### A target in-plane stress for ReMo3Se3S5 (P3m1) and the biaxial strain in the (0001) plane that yields it

We vary the biaxial strain in the (0001) plane for ReMo3Se3S5 (P3m1). The goal is an in-plane stress of 1.678 GPa, within 0.300 GPa. The calculations use PBE+D3(BJ) in VASP. Only a fixed set of settings is available. These are -1.6, -0.8, +0.8 and +1.6 %.

At +1.6 %, the first run gives 3.223 GPa. The result so far is too high. We know that more stretching needs more tensile stress. So the next run uses +0.8 %. It gives 1.599 GPa. This value is close enough to the target. No further runs are needed.